### Which of the crystals of space group R-3 has the wanted mean nearest-neighbour distance

Which of these 11 crystals of space group R-3 has a mean nearest-neighbour distance of 1.900 Å, within 0.050 Å? To find out, we calculate the mean nearest-neighbour distance candidate by candidate, with PET-MAD-S 1.6+D3(BJ) in UPET.

Below, the candidates are listed with their mean atomic mass, which we know beforehand.

```
candidate,mean atomic mass (u)
MgSiO3,20
AsI3,114
Li8PbO6,24
LiAsF6,24
SbI3,126
LaI3,130
NaTaO3,50
InGeTe3,114
LiAsCl6,37
BiI3,147
Hf8O13,78
```

In earlier results for crystals of space group R-3, crystals whose mean atomic mass is higher mostly have a mean nearest-neighbour distance that is larger. This gives us a reasonable order in which to try the candidates.

We start the search with AsI3 and obtain 2.679 Å. Since the value is too high, the next candidate should have a lower mean atomic mass. We take LiAsCl6, with 37 u, which gives 2.309 Å. The result is above the target. We therefore choose a candidate with a lower mean atomic mass, namely MgSiO3 at 20 u, and obtain 1.804 Å. We are below the target, and a crystal with a higher mean atomic mass comes next: Li8PbO6, at 24 u. Its result is 1.909 Å. This is close enough to the target, so we have found the crystal in question.